The aim is to determine at which share of Cl replaced by I the lattice parameter a of KCl (rock salt) reaches 6.87 Å, within 0.04 Å. This is addressed with calculations at the PET-OMAD-S level in UPET. Calculations are available only at 0, 25, 50, 75 and 100 %.

At 100 %, the starting point, the calculation gives 7.01 Å.

A value that is too high at the very edge of the range leaves only one direction open. Accordingly, 75 % is tried next, with a result of 6.86 Å. This is within the tolerance of the target, and the search ends here.